## Finding the biaxial strain in the (0001) plane at which Al3GaO6 (R-3) reaches a target minimum direct gap

Calculations with PBE0@PBE in GPAW 26.7.0 were used to determine the biaxial strain in the (0001) plane at which Al3GaO6 (R-3) attains a minimum direct gap of 6.79 eV, within 0.04 eV. Prior to these calculations, all structures were relaxed with PBE. Within this study, runs can be made at -1, 0, +1 and +2 % and at no other setting.

At 0 %, the initial calculation yields 7.09 eV. A second run at -1 %, made because the first value was too high and the direction not yet known, yields 7.27 eV.

From a straight line through the two most recent points, the target lies at roughly +1.7 %. At +2 %, the closest setting available, we obtain 6.49 eV. At +1 %, the setting closest to the linear estimate of +0.8 %, the result is 6.78 eV. This lies within the tolerance, and the search for 6.79 eV ended after four runs.

For completeness, the table below gives every run described above in chronological order.

| strain (%) | minimum direct gap (eV) |
|---|---|
| 0 | 7.09 |
| -1 | 7.27 |
| 2 | 6.49 |
| 1 | 6.78 |